## Which of the crystals of space group P3m1 has the wanted transverse speed of sound

Among 10 crystals of space group P3m1, I look for one with a transverse speed of sound of 2.038 km/s, within 0.080 km/s, calculating one candidate at a time with MACE-MPA-0 in MACE.

From earlier calculations, the candidates have the following values of volume per atom.

```
candidate  volume per atom (Å³)
FeMoAsP                  13.927
Al2PN                    15.199
TaNb3SiC3                12.584
NbCrN2                   11.415
InNi2AgSb                17.549
Al2CuPt2                 16.058
LiInSe2                  27.161
V3Al2MoN2                11.857
Al3SbP2                  23.231
Ga2InBSb4                28.331
```

Earlier results for crystals of space group P3m1 show that those with a larger volume per atom mostly have a lower transverse speed of sound, and I use that to guide the choice.

For TaNb3SiC3, the first candidate, the transverse speed of sound comes out at 3.800 km/s. That is too high, so I take a crystal with a larger volume per atom next: Al3SbP2, whose volume per atom is 23.231 Å³. It gives 3.296 km/s. Since the result lies above the target, I pick Ga2InBSb4, whose volume per atom is larger at 28.331 Å³. It gives 2.035 km/s. This meets the target 2.038 km/s within the tolerance, and the search ends with this crystal.